SnPbTeS (P4/mmm): lattice parameter c as a function of pressure

A search was made for the pressure that brought the lattice parameter c of SnPbTeS (P4/mmm) to 6.0779 Å, within 0.0060 Å, using calculations with revTPSS in VASP. The calculations were restricted to 0, 1, 2 and 3 GPa, and no other settings were available.

The search began at 0 GPa, where the result was 6.1499 Å.

The current value was too high, and because pressure usually shortens the lattice parameters, the search turned to the side this implied. At 2 GPa the result was 6.0740 Å.

With 6.0740 Å at 2 GPa, the target of 6.0779 Å was met. In total, two runs were made.